Searching among crystals that contain cadmium for a chosen formation energy

We now ask which of 8 crystals that contain cadmium has a formation energy of -1.2323 eV/atom, within 0.0400 eV/atom. The formation energy is calculated with WC in SIESTA, one candidate at a time. For every candidate the mean atomic mass is known in advance, as listed below.

| candidate | structure | mean atomic mass (u) |
|---|---|---|
| Cd3Hg2SeS4 | R3m | 95 |
| Zn3CdSe4 | P-43m | 78 |
| Mg5Cd3S8 | P222 | 45 |
| Cd2GePbAs4 | I-4 | 101 |
| Zn4CdSnO6 | R3 | 49 |
| Cd4HgTe4Se | R3m | 124 |
| Be3Cd3Se5S | P3m1 | 66 |
| CdHg3Se4 | P-43m | 129 |

Among crystals that contain cadmium, a higher mean atomic mass has mostly gone together with a higher formation energy in earlier results. This helps us decide which candidate to try next. We start the search with Zn3CdSe4 and obtain -0.5786 eV/atom. Since the value is too high, the next candidate should have a lower mean atomic mass. We take Mg5Cd3S8, with 45 u, which gives -1.2101 eV/atom. Since this falls within the tolerance, this crystal is the answer, found after two runs.